Let's find which share of Si replaced by Al brings the lattice parameter c of ZrTi3Si4 (Pm) to 6.595 Å, within 0.001 Å. The calculations use PBEsol in the unnamed code. Runs exist for 0, 3.12, 6.25 and 12.5 %. Those are the only settings we can pick from.

Our first setting is 6.25 %, and it gives 6.609 Å.

That's too high, but one run doesn't tell us which way to go, so we try 0 % next. It gives 6.595 Å.

That meets the target of 6.595 Å within the tolerance. The search took two runs in total.